**Adjustment of the mean nearest-neighbour distance of SiGe7 (P3m1) by biaxial strain in the (0001) plane**

At which biaxial strain in the (0001) plane does the mean nearest-neighbour distance of SiGe7 (P3m1) come to 2.455 Å, to within 0.001 Å? Calculations with PBE in GPAW are used to answer this. Calculations are available only at the following settings: -1, -0.5, 0, +0.5 and +1 %.

A first calculation at 0 % returns 2.466 Å. So far the result is too high. It is known that stretching a crystal usually moves its atoms apart. The search therefore moves to -1 %, which yields 2.453 Å. The results at -1 % and 0 % bracket the target. A run at -0.5 %, which lies between them, yields 2.459 Å. No available setting meets the tolerance. The target of 2.455 Å lies between the results for the neighbouring settings -1 % and -0.5 %, but neither is close enough. The closer of the two is -1 %, with 2.453 Å. Linear interpolation between the two results reaches the target at about -0.83 %.

A complete list of the runs, arranged in the order in which they were made, is given in the table below.

```
strain (%)  mean nearest-neighbour distance (Å)
0                                         2.466
-1                                        2.453
-0.5                                      2.459
```